### Which of the crystals that contain strontium comes closest to a target formation energy?

We look for a crystal with a formation energy of -0.62 eV/atom, give or take 0.10 eV/atom, among 8 crystals that contain strontium. The calculations use vdW-DF-C09 in SIESTA and are done for one candidate at a time. Earlier calculations give the volume per atom of each candidate, listed in the table below.

```
candidate         structure  volume per atom (Å³)
Sr2ClF3               Pn-3m                  19.6
SrInSn             P6_3/mmc                  30.6
SrHf2SnO6            P4/mmm                  13.9
SrZrO3               I4/mcm                  13.8
Sr2CuS2O               Immm                  19.9
SrRuO3     cubic perovskite                  12.1
SrCaGe                 Pnma                  29.7
SrZrO2                  R3m                  18.6
```

Among crystals that contain strontium, a larger volume per atom mostly goes with a higher formation energy, according to earlier results. This helps us choose the next candidate.

For the first candidate, Sr2CuS2O, we obtain a formation energy of -1.90 eV/atom.

Since the value is too low, we look for a larger volume per atom. SrCaGe, at 29.7 Å³, gives -0.77 eV/atom.

Too low. We therefore choose SrInSn, whose volume per atom is larger (30.6 Å³), and find -0.62 eV/atom.

The result fits the target of -0.62 eV/atom, so this is the crystal we wanted. In all, the search took three runs.